The task in this entry is to find, among 13 crystals of space group P4/mmm, one whose Debye temperature is 294.4 K within 10.0 K. Each candidate is calculated separately with PET-OMat-S in UPET. The mean nearest-neighbour distance of each candidate is known from earlier calculations and is listed below.

```json
[
  {"candidate": "NaNbSO2", "mean nearest-neighbour distance (Å)": 2.258},
  {"candidate": "Al3Rh2Ru", "mean nearest-neighbour distance (Å)": 2.579},
  {"candidate": "Pt4SiGe", "mean nearest-neighbour distance (Å)": 2.497},
  {"candidate": "Mn2CoPd", "mean nearest-neighbour distance (Å)": 2.559},
  {"candidate": "MnCoNi6", "mean nearest-neighbour distance (Å)": 2.480},
  {"candidate": "BaSrPCl", "mean nearest-neighbour distance (Å)": 3.173},
  {"candidate": "SrLuFe2O5", "mean nearest-neighbour distance (Å)": 2.115},
  {"candidate": "HgPd", "mean nearest-neighbour distance (Å)": 2.894},
  {"candidate": "Cs2CdPbBr6", "mean nearest-neighbour distance (Å)": 3.086},
  {"candidate": "NiRuGe2", "mean nearest-neighbour distance (Å)": 2.586},
  {"candidate": "Ta2CoCu", "mean nearest-neighbour distance (Å)": 2.689},
  {"candidate": "SrCuO2", "mean nearest-neighbour distance (Å)": 2.138},
  {"candidate": "MnPt", "mean nearest-neighbour distance (Å)": 2.718}
]
```

For crystals of space group P4/mmm, earlier results show that a lower Debye temperature mostly comes with a larger mean nearest-neighbour distance. This guides my choice among the candidates. NaNbSO2 comes first and gives 585.5 K. Since the result lies above the target, I choose a candidate with a larger mean nearest-neighbour distance. It is HgPd (2.894 Å), and the result is 192.1 K. Drawing a straight line through the two latest results, I expect the target at a mean nearest-neighbour distance of roughly 2.729 Å. Among those left, MnPt, at 2.718 Å, is nearest, and I obtain 298.1 K. So this is the crystal the search was meant to find.